Calculations with PBEsol in VASP 6.6.1 were used to determine the pressure at which the mean nearest-neighbour distance of AlCuAgPt (Pmmm) reaches 2.623 Å, within 0.002 Å. No settings other than 0, 3, 6 and 9 GPa were considered in the calculations.

At 9 GPa, the first run yields 2.599 Å.

The next run used 3 GPa, which gave 2.623 Å. This setting was chosen on the side indicated by physics, since pressure usually brings the atoms closer together and the preceding value was too low.

The target 2.623 Å is thereby reached within the tolerance, and no further runs were made.